## HgS (zinc blende): solving for the thickness of a film with (110) faces that yields a given electron affinity

Goal of this workflow: an electron affinity of 4.63 eV (within 0.02 eV) for HgS (zinc blende), reached by adjusting the thickness of a film with (110) faces. Each run is a PW91 calculation in PySCF. The structures used here were relaxed beforehand with PBEsol. The settings available for a run are 6.2, 8.3, 10.4 and 12.5 Å, and nothing in between.

Our first setting is 6.2 Å, which gives 4.47 eV. With the first run at the end of the range already too low, every remaining candidate lies on one side. The workflow picks 10.4 Å and obtains 4.81 eV.

With the target bracketed by 6.2 Å and 10.4 Å, we pick 8.3 Å from the range between them and obtain 4.63 eV. This meets the target within the tolerance. The search took three runs in total.